# Matching a target basal-plane phonon-limited resistivity at 300 K within crystals that contain nitrogen

Search among 8 crystals that contain nitrogen for a basal-plane phonon-limited resistivity at 300 K of 39 μΩ cm within 1 μΩ cm, calculating one candidate at a time with PBEsol in the unnamed plane-wave code.

From earlier calculations, the candidates have the following Drude plasma energies.

```
candidate          Drude plasma energy (eV)
TaNbN (P3m1)                          5.969
ZrHfAlN3 (I4mm)                       5.510
TiMoN (I4_1md)                        3.156
Hf2NbC2N (P3m1)                       4.822
Ta3VN2 (P3m1)                         5.304
Zr2HfCN2 (I4/mmm)                     6.798
HfTiCN (P4/mmm)                       5.937
TiTaN2 (P-3m1)                        4.982
```

For crystals that contain nitrogen, earlier results link a higher Drude plasma energy mostly to a lower basal-plane phonon-limited resistivity at 300 K, which guides the next choice.

1. HfTiCN first: 15 μΩ cm.
2. The result is too low, so Hf2NbC2N follows, its Drude plasma energy lower at 4.822 eV. Result 39 μΩ cm.

That meets the target. The search ends with this crystal after two runs.